The task is to locate the pressure for which the volume per atom of HfTiO4 (Pmn2_1) equals 10.7 Å³, with a tolerance of 0.1 Å³. All runs use PET-OMat-S in UPET. Because the runs were restricted to 0, 5, 10 and 20 GPa, intermediate settings are not considered here.

For the first run, at 0 GPa, the value obtained is 11.7 Å³.

It is known that pressure lowers the volume per atom. With the current value too high, the search therefore continues at 10 GPa, where the result is 11.2 Å³.

A straight line through the last two runs reaches the target at about 20.0 GPa. The nearest available setting is 20 GPa, which gives 10.7 Å³.

Since the target of 10.7 Å³ is met within the tolerance, the search stops here.